The longitudinal speed of sound of B2SbAs (P-4m2) is to be brought to 6.33 km/s, within 0.02 km/s, by choosing the biaxial strain in the (001) plane. Calculations use PBEsol in Quantum ESPRESSO. Only the settings 0, +1.2, +2.4 and +3.6 % are available for calculation.

Run 1 is at 0 % and gives 6.66 km/s. A value that is too high at the end of the range leaves only one direction open. This was the case for the first run. The next run used +1.2 %. The calculation gave 6.56 km/s. The last two runs, joined by a straight line, point to about +4.0 %. The closest available setting, +3.6 %, gives 6.33 km/s. This is within the tolerance. The search is complete.